Identifying, among crystals that contain potassium, a crystal of given maximum zone-centre phonon frequency without LO shift

The task is to find which of 14 crystals that contain potassium has a maximum zone-centre phonon frequency without LO shift of 644.7 cm⁻¹, within 30.0 cm⁻¹. The maximum zone-centre phonon frequency without LO shift is calculated for one candidate at a time with MACE-MPA-0 in MACE. The candidates and their bulk modulus, known from earlier calculations, are as follows.

```
candidate             bulk modulus (GPa)
K5Sr2P3 (Fmmm)                      21.2
KLi2CuO2 (I4mm)                     46.0
K2La2Si3O10 (I4/mmm)               119.4
K3IBr2 (P-3m1)                      12.2
KLiBi2O6 (R3)                       62.8
K2TaI6 (Fm-3m)                      11.5
KLaZrTiO6 (P2/m)                   159.2
KMn2As2 (I4/mmm)                    31.5
K2TaVO6 (P4/mmm)                   175.0
K3PCl6 (Fm-3m)                      17.1
KSrIn3P4 (P-43m)                    38.5
KEuAl2Au2 (Cm)                      35.8
KAs2 (cubic Laves)                  51.5
K2NbRuO6 (Fm-3m)                   156.8
```

Among crystals that contain potassium, a higher bulk modulus has in earlier results mostly gone with a higher maximum zone-centre phonon frequency without LO shift, and the choice is made accordingly.

1. The first candidate is K2La2Si3O10, with a calculated maximum zone-centre phonon frequency without LO shift of 990.8 cm⁻¹.
2. Since the value exceeds the target, the search moves to a lower bulk modulus and takes KAs2 (51.5 GPa). Its result is 135.8 cm⁻¹.
3. Since the value falls short of the target, the search moves to a higher bulk modulus and takes KLiBi2O6 (62.8 GPa). Its result is 641.2 cm⁻¹.

The result agrees with the target of 644.7 cm⁻¹ within the tolerance, and this crystal is therefore the one that was sought.